We want the share of Si replaced by Al at which the lattice parameter a of CoSi (P2_13) reaches 4.439 Å, within 0.002 Å. SevenNet-0 calculations in SevenNet answer this. The runs exist for 0, 6.25, 12.5 and 25 %, and for no other settings.

We begin with 12.5 %. This gives 4.452 Å. This is above the target. We do not yet know the direction, so a second run at 25 % follows. It yields 4.468 Å. We draw a straight line through the last two results. It hits the target near 2.3 %. We run at 0 %, the closest setting, and get 4.434 Å. A straight line through the last two runs reaches the target at about 3.7 %. The nearest available setting is 6.25 %. It gives 4.443 Å. No setting meets the target of 4.439 Å. The settings 0 % and 6.25 % are neighbours, and the target lies between their results. Neither result falls within the tolerance. The closest is 6.25 %, with 4.443 Å. A straight line between the two results reaches 4.439 Å at about 3.5 %.